Using PBEsol in VASP 6.6.1, we calculate the substitution energy of 9 carbon-doped crystals, one at a time, until we find one at 1.10 eV within 0.10 eV.

From earlier calculations, we already know the change in volume per atom of each candidate. The table below lists these values.

| candidate | crystal structure | defect | change in volume (%) |
|---|---|---|---|
| ZrTi4N5 | I4/m | C-doped, cell of 30 atoms | 0.43 |
| MoN | P6_3mc | C-doped, cell of 32 atoms | 0.20 |
| ScIn3N4 | P3m1 | C-doped, cell of 32 atoms | 0.78 |
| Mg2AsH | P4/mmm | C-doped, cell of 32 atoms | -3.25 |
| Al6P5N | P31m | C-doped, cell of 36 atoms | -3.10 |
| TiMoN | P3m1 | C-doped, cell of 27 atoms | 0.32 |
| Si3Ge3N8 | R-3m | C-doped, cell of 28 atoms | 1.05 |
| InAlN2 | P3m1 | C-doped, cell of 36 atoms | 0.56 |
| Al5GaN6 | P3m1 | C-doped, cell of 48 atoms | 0.51 |

For carbon-doped crystals, earlier results point to a simple trend: the change in volume per atom and the substitution energy tend to rise together, so a larger change in volume per atom mostly means a higher substitution energy. That trend guides our choice.

1. Our first calculation is for C-doped ZrTi4N5, with a result of 1.83 eV.
2. The result is above the target. We therefore move to a smaller change in volume per atom and try C-doped TiMoN (0.32 %), which gives 1.21 eV.
3. That is too high, so next we take a crystal with a smaller change in volume per atom: C-doped MoN, whose change in volume per atom is 0.20 %. It gives 1.17 eV.

That makes this crystal the one we wanted, and the search is done.